Which of the crystals of space group P4/mmm has the wanted longitudinal speed of sound?

Among 10 crystals of space group P4/mmm, which one reaches a longitudinal speed of sound of 9.160 km/s within 0.200 km/s? The longitudinal speed of sound is calculated for a single candidate at a time, using MACE-MPA-0 in MACE 0.3.16. The table below gives the mean nearest-neighbour distance for each candidate, as obtained in earlier calculations.

```
candidate	mean nearest-neighbour distance (Å)
Ni2Si5	2.3657
Ba2AlSbO6	2.1579
Hf2VRh	2.8418
Ni3RuSi8	2.3634
Zr2CN	2.3203
AlCo6Cu	2.4971
Mg2HfTiO6	2.0825
CaTiAl2O6	1.9632
MgSnS2	2.7869
CsMg4As2P	2.8051
```

Previous results for crystals of space group P4/mmm point to a simple trend, in which those with a larger mean nearest-neighbour distance mostly have a lower longitudinal speed of sound. The choice of candidates follows this trend.

Starting with Ni2Si5, we get 6.664 km/s. Since this falls short, the next candidate should have a smaller mean nearest-neighbour distance. We take CaTiAl2O6, with 1.9632 Å, and get 9.186 km/s. This is the crystal we were looking for, and the search ends here.